Calculations with MACE-MPA-0, run in MACE 0.3.16, were used to find the biaxial strain in the (11-20) plane that brings the density of SiSn (P3m1) to 4.414 g/cm³, allowing a deviation of 0.008 g/cm³. For this question the available runs cover -2, -1, 0, +1 and +2 % only.

The opening run is made at 0 % and comes out at 4.458 g/cm³. Given that stretching a crystal usually lowers its density, a result that is too high calls for a move toward +1 %. The run there gives 4.417 g/cm³. The value is close enough to the target of 4.414 g/cm³, which ends the search after two runs.